# Finding the biaxial strain in the (001) plane at which Mo2N (I4_1/amd) reaches a target in-plane stress

We look for the biaxial strain in the (001) plane at which Mo2N (I4_1/amd) has an in-plane stress of 7.4 GPa. A difference of 1.0 GPa is allowed. The runs use MACE-MPA-0 in MACE 0.3.16. We can only run the calculation at -2, -1, +1 and +2 %. No other settings are available.

The first run, at -1 %, gives -6.2 GPa. So far the result is too low. Because more stretching needs more tensile stress, the next setting is +2 %. It gives 8.0 GPa. The result lies within the tolerance of the target value. We stop. If we interpolate between the runs, we get 7.4 GPa exactly at about +1.87 %.